I look for the strain along [010] under uniaxial stress at which the volume per atom of La2Ga4NiPd (Amm2) comes to 20.88 Å³, within 0.01 Å³, using PET-OMat-S in UPET. My calculations cover -1, -0.5, 0, +0.5 and +1 % and nothing else.

The first run, at -1 %, gives 20.81 Å³. The value so far is too low. Since stretching a crystal usually gives it more volume, I moved to -0.5 %, which gave 20.85 Å³. From a straight line through the last two points, the target should lie at about -0.13 %. The closest setting I can use is 0 %, and it gives 20.88 Å³. This result is within the tolerance, which ends the search after three runs.